Which of these 8 films that contain magnesium has an electron affinity of 3.75 eV, within 0.07 eV? We calculate the electron affinity one candidate at a time with PBE+D3 in VASP. Before these calculations, we relaxed all structures with PBE. The table below collects the band gap of each candidate, taken from earlier calculations.

```
candidate,crystal structure,film,band gap (eV)
MgCdSe2(11-20),P3m1,4.3 Å,2.6
MgSiO3(0001),R-3,9.2 Å,4.0
CaMgS2(10-10),R-3m,5.6 Å,2.1
MgZnO2(11-20),R3m,9.8 Å,1.8
Mg2ZnCdO4(010),Amm2,12.0 Å,1.0
MgGeN2(11-20),P3m1,9.7 Å,0.7
Mg2SnO4(100),Pbam,10.4 Å,1.7
MgCdTe2(11-20),R3m,9.3 Å,1.9
```

Among films that contain magnesium, a larger band gap has mostly gone with a smaller electron affinity in earlier results, so that is our guide here.

1. We began with Mg2SnO4(100), whose electron affinity comes out at 4.81 eV.
2. Too high. Going to a larger band gap, we tried CaMgS2(10-10) (2.1 eV) and got 2.55 eV.
3. A linear estimate from the last two results points to a band gap near 1.9 eV. The nearest remaining candidate is MgCdTe2(11-20) (1.9 eV), which gives 3.73 eV.

This is the one we were looking for, found after three runs.